# Matching of a target refractive index within a set of crystals that contain sulfur

Among 11 crystals that contain sulfur, the one with a refractive index of 2.01, within 0.03, is sought. The refractive index is calculated for one candidate at a time with EV93 in VASP. The structures used here were obtained from a previous relaxation with r2SCAN.

Earlier calculations provide the minimum direct gap of every candidate, as summarised in the table below.

```
candidate	structure	minimum direct gap (eV)
Sr2Li2SeSF2	P4mm	3.890
LiYS2	I-42d	3.634
ZnS	R3m	2.917
AlGaCu2S4	I-4	1.698
Sr2Cu2SeSF2	P4mm	1.894
AlAgS2	P3m1	2.325
LiAlS2	I-42d	4.284
LiGaS2	I-42d	3.713
LiInS2	I-42d	2.889
Mg2CdSeS2	Cmc2_1	3.130
MgCdSnS3	P3m1	1.587
```

Earlier results for crystals that contain sulfur show that those with a larger minimum direct gap mostly have a lower refractive index. This was used to guide the choice of candidates.

Starting with ZnS, a value of 2.30 is obtained.

This result is too high, so a crystal with a larger minimum direct gap is taken next: LiGaS2, with a minimum direct gap of 3.713 eV. It gives 2.11.

A linear estimate from the two most recent results points to a minimum direct gap of about 4.132 eV. The nearest remaining candidate is LiAlS2, with 4.284 eV, for which 1.99 is obtained.

This is within the tolerance of the target, 2.01, and this crystal is therefore identified as the one sought. The search ended after three runs.